The aim is to find the strain along [001] under uniaxial stress that brings the density of TaP (I4_1md) to 11.501 g/cm³, with a tolerance of 0.010 g/cm³. Runs were done with SCAN+rVV10 in VASP 6.6.1. Only a fixed set of settings can be used for the runs, namely -2, -1, 0, +1 and +2 %.

Starting at 0 %, the result is 11.383 g/cm³. The value so far is too low. Since stretching a crystal usually lowers its density, the next run uses -2 %, which gives 11.498 g/cm³. That lies within the tolerance, and no further runs were needed.